## Finding the thickness of a film with (110) faces that gives TiPtSi (half-Heusler) a chosen mean nearest-neighbour distance

Let's find the thickness of a film with (110) faces at which the mean nearest-neighbour distance of TiPtSi (half-Heusler) hits 2.440 Å, within 0.003 Å. We use GPAW with PBE for each run. Keep in mind that runs are possible only at 4.2, 6.3, 8.3 and 10.4 Å, and at no other setting.

At 10.4 Å, our first calculation comes out at 2.495 Å. Starting at the edge of the available settings gave a value above what we want. Nothing lies past that edge, so the search can only continue inward, with 8.3 Å. That run gives 2.482 Å. The direction was right, the step was too small. So we continue to 4.2 Å and get 2.440 Å. Close enough, so no further runs are needed.